## Crystals of space group R-3m screened for a target minimum direct gap

The task is to find, among 17 crystals of space group R-3m, a crystal with a minimum direct gap of 4.284 eV, within 0.400 eV. Candidates are calculated one after another with GLLB-SC in GPAW. Before the present calculations, all structures were relaxed with PBE.

For all candidates, the mean atomic mass is known in advance:

```
candidate   mean atomic mass (u)
KNaF2                         25
MgCdS2                        50
CaCN2                         20
MgZnO2                        30
RbNaF2                        37
KBiO2                         70
CsNaF2                        48
Ti3PtS8                       50
YTlS2                         89
GaN                           42
AgBiSe2                      119
Si5GeN8                       23
InP                           73
SiC                           20
Hf3PtS8                       82
NaLiSb2F12                    31
PtPb3S8                       89
```

For crystals of space group R-3m, earlier results indicate that a higher mean atomic mass mostly goes with a smaller minimum direct gap, and the choice of candidates is guided by this.

1. We begin with Hf3PtS8, which gives 1.359 eV.
2. This is too low, so a crystal with a lower mean atomic mass is chosen next: KBiO2, with a mean atomic mass of 70 u. It gives 3.308 eV.
3. The result falls short of the target. The next candidate therefore has a lower mean atomic mass: MgCdS2 (50 u), which gives 3.010 eV.
4. For MgCdS2, the value moved away from the target, contrary to the rule of thumb. Evidently the mean atomic mass does not decide the outcome alone, and the search goes on. Since the value lies below the target, GaN follows, with its lower mean atomic mass of 42 u. It yields 1.775 eV.
5. This departs from the rule of thumb: GaN lies further from the target. The mean atomic mass is thus not the only factor, and the search proceeds. Since the value lies below the target, Si5GeN8 follows, with its lower mean atomic mass of 23 u. It yields 4.298 eV.

This agrees with the target of 4.284 eV within the tolerance, which identifies the crystal sought after five runs.